### Locating the biaxial strain in the (001) plane that gives LiFePO4 (Pnma) a chosen volume per atom

This brief seeks the biaxial strain in the (001) plane that brings the volume per atom of LiFePO4 (Pnma) to 10.62 Å³ within 0.02 Å³, using PET-OMat-S in UPET 0.3.1. Runs can be performed only at -3, -2, -1 and 0 %.

Starting at 0 % gives 10.76 Å³. With the result too high and given that stretching a crystal usually gives it more volume, the search moves to -2 %: 10.46 Å³.

From the last two runs, a linear estimate places the target at roughly -0.9 %. The run at -1 %, the nearest setting, yields 10.61 Å³. That meets the target of 10.62 Å³ within the tolerance, and the search stops after three runs.